# Finding a crystal with a chosen effective electron mass among crystals that contain manganese

To find which of 8 crystals that contain manganese has an effective electron mass of 2.78 mₑ within 0.09 mₑ, I calculated the effective electron mass for one candidate at a time with PBEsol in Quantum ESPRESSO. Here are the band gaps of the candidates, taken from calculations done before:

| candidate | band gap (eV) |
|---|---|
| ZrTiMn2O6 (R3) | 1.352 |
| MgMnCd2S4 (Pm) | 0.883 |
| MnCd2S3 (Imm2) | 0.407 |
| TiMn2MoO7 (Cm) | 0.336 |
| MnSO4 (Cmcm) | 1.276 |
| Cs2MnH6 (Fm-3m) | 2.344 |
| Mn4ZnCdO8 (F222) | 0.761 |
| MnCdS2 (R3m) | 0.308 |

Looking at earlier results for crystals that contain manganese, the ones with a larger band gap mostly show a larger effective electron mass, so the band gap serves as a guide in the choice.

1. The calculation for MnCd2S3, the first candidate, gives 0.08 mₑ.
2. That is too low, so the next candidate should have a larger band gap: Cs2MnH6, with 2.344 eV. It gives 2.80 mₑ.

So this crystal is the one, found after two runs.